Target change in volume per atom in carbon-doped crystals that contain silicon

Which of 11 carbon-doped crystals that contain silicon has a change in volume per atom of -1.9 %, within 0.2 %? We calculate the change in volume per atom for one candidate at a time with r2SCAN in the unnamed plane-wave code.

The following table gives the known distance to the site's neighbours of the candidates. All values are from earlier calculations.

| candidate | crystal structure | defect | mean distance to neighbours (Å) |
|---|---|---|---|
| SiGe2Sn | P-4m2 | C-doped, cell of 32 atoms | 2.138 |
| Si3N4 | P6_3/m | C-doped, cell of 42 atoms | 1.810 |
| HfSiSe | P4/nmm | C-doped, −1% biaxial strain in the (001) plane, cell of 48 atoms | 2.332 |
| SiGe5N8 | Cc | C-doped, cell of 28 atoms | 1.899 |
| Si7Ge | R3 | C-doped, cell of 32 atoms | 1.989 |
| SiGe6Sn | R3m | C-doped, cell of 32 atoms | 2.127 |
| Si | Ia-3 | C-doped, cell of 64 atoms | 2.008 |
| ZnSiN2 | R3m | C-doped, cell of 28 atoms | 1.904 |
| Si5PbN8 | R-3m | C-doped, cell of 28 atoms | 1.938 |
| CdSiN2 | Pna2_1 | C-doped, cell of 32 atoms | 1.840 |
| ZnAl6SiN8 | Pm | C-doped, cell of 32 atoms | 1.970 |

The choice follows a trend seen in earlier results for carbon-doped crystals that contain silicon. When the distance to the site's neighbours is larger, the change in volume per atom is mostly smaller.

First candidate: C-doped Si3N4. Result: 1.0 %. Above the target, so we move to a larger distance to the site's neighbours. C-doped Si has 2.008 Å and gives -1.9 %. This crystal meets the target of -1.9 %. The search ends here.